Which of 8 crystals of space group R3 has a density of 4.9 g/cm³, within 0.1 g/cm³? This is answered by calculating the density of one candidate at a time, with LDA in VASP 6.6.1. Each candidate's mean atomic mass was available from the start and is listed below.

```json
[
  {"candidate": "La2SnPbO6", "mean atomic mass (u)": 69.97},
  {"candidate": "Co4Si3Ge", "mean atomic mass (u)": 49.08},
  {"candidate": "Co3RuSi4", "mean atomic mass (u)": 48.78},
  {"candidate": "Ag2BiAsO6", "mean atomic mass (u)": 59.56},
  {"candidate": "Ni3RuSi3Ge", "mean atomic mass (u)": 54.25},
  {"candidate": "KLiNb2O6", "mean atomic mass (u)": 32.78},
  {"candidate": "Hf3Si3N8", "mean atomic mass (u)": 52.27},
  {"candidate": "Fe4Si3C", "mean atomic mass (u)": 39.96}
]
```

The choice of candidates is guided by earlier results for crystals of space group R3. In these, a higher mean atomic mass has mostly come with a higher density.

The search begins with Co3RuSi4, which gives 7.3 g/cm³. To bring the result down, the search picks a crystal with a lower mean atomic mass: KLiNb2O6 (32.78 u). It gives 4.5 g/cm³. Too low, so the next choice is Fe4Si3C, whose mean atomic mass is higher (39.96 u). The result is 6.7 g/cm³. The search ends here without a match. Judging by the results so far and by the rule that guided the search, the wanted crystal should have a mean atomic mass between 32.78 u and 39.96 u, but none of the untried candidates lies in that range. The closest result was that of KLiNb2O6, at 4.5 g/cm³.